For GaP (zinc blende), the pressure is sought at which the minimum direct gap equals 3.80 eV within a tolerance of 0.04 eV. The calculations are done with B3LYP in PySCF 2.15.1. The crystal structures had been relaxed with PBEsol before these calculations. Runs are possible at 0, 2, 4 and 8 GPa, and at no intermediate or other setting.

At 2 GPa, the first calculation yields 3.27 eV. This value is too low. Since a single run does not show in which direction to move, a second run is made at 0 GPa. It gives 3.06 eV.

A linear estimate from the last two results places the target at about 7.0 GPa. The closest setting available, 8 GPa, gives 3.80 eV. This result is acceptable within the tolerance, which ends the search.